**Setting the minimum direct gap of SnS2 (Fd-3m) by adjustment of biaxial strain in the (001) plane**

The objective is a minimum direct gap of 1.112 eV for SnS2 (Fd-3m), to within 0.007 eV, by adjusting the biaxial strain in the (001) plane. Each run is a PBE calculation in VASP. Calculations are available only at the following settings: 0, +0.75, +1.5 and +2.25 %.

The first run, at 0 %, gives 1.266 eV. The opening run was placed at the end of the range and returned a value above the target. This leaves candidate settings on one side only. The run at +1.5 % follows and yields 1.161 eV.

The linear estimate based on the last two runs is approximately +2.20 %. The closest setting that can be used is +2.25 %, and it yields 1.116 eV. The result agrees with the target of 1.112 eV within the tolerance, so no further runs are needed.

The following table records all runs described above, in chronological order.

```
strain (%)  minimum direct gap (eV)
0                             1.266
1.5                           1.161
2.25                          1.116
```